Task: find the biaxial strain in the (001) plane at which CoSi2 (fluorite) has a mean nearest-neighbour distance of 2.2978 Å (tolerance 0.0020 Å). Method: PBEsol, in GPAW. Only the settings -3, -1.5, 0, +1.5 and +3 % are available for calculation.

The first run is at 0 % and gives 2.3065 Å. The value is too high. Given that stretching a crystal usually moves its atoms apart, the appropriate next setting is -3 %. The run with -3 % gives 2.2935 Å.

The linear estimate is about -2.0 %, and the nearest setting available is -1.5 %. It gives 2.2987 Å. This is close enough to the target, and the search ends here after three runs.